We looked for the pressure that brings the mean nearest-neighbour distance of NaCuB2Te4 (I422) to 2.4665 Å, with a tolerance of 0.0020 Å, using PET-MAD-S 1.6 in UPET 0.3.1. The calculations could be done at 0, 2, 4 and 8 GPa only.

We started at 0 GPa and got 2.4818 Å. Our current value is too high. From physics we expect that pressure usually brings the atoms closer together. Following that, we chose 2 GPa, and it gave 2.4671 Å. We stopped here, since this result is within the tolerance. In total the search took two runs.